We look for the strain along [100] under uniaxial stress at which SiGeO4 (Cmmm) has a static permittivity of 12.97, within 0.05, and run PBEsol calculations in VASP to find it. The data set contains runs at -2, -1, 0, +1 and +2 % only.

The first run, at 0 %, gives 12.22.

That is too low, and one run does not show which way to go, so a second run follows at +2 %. It gives 12.95. With this result inside the tolerance, the search is complete.